For SiGeO4 (P-42_1m), we seek the biaxial strain in the (100) plane that brings the mean nearest-neighbour distance to 1.808 Å, allowing a deviation of 0.001 Å. The values come from MACE 0.3.16 calculations with MACE-MPA-0. Calculations are available at -1.6, -0.8, 0, +0.8 and +1.6 % and at no other settings.

The search opens with a run at 0 %, which gives 1.800 Å.

The value so far is too low. Since stretching a crystal usually moves its atoms apart, the next setting is +0.8 %, which gives 1.808 Å. That is close enough to the target of 1.808 Å, so no further run is needed.